Using PBE in GPAW, we calculate the Fermi velocity of HfNbN2 (P-6m2) at several values of the biaxial strain in the (0001) plane until it reaches 4.43 ×10⁵ m/s, within 0.01 ×10⁵ m/s. Calculations are available only at 0, +0.5, +1 and +1.5 %, so the answer has to be chosen from among these settings.

The search opens with a run at 0 %, which gives 4.51 ×10⁵ m/s. We started at one end of the available settings, and the value there is too high. Only the settings on the opposite side can help, so the next run uses +0.5 % and yields 4.43 ×10⁵ m/s. With this result inside the tolerance, the search is finished.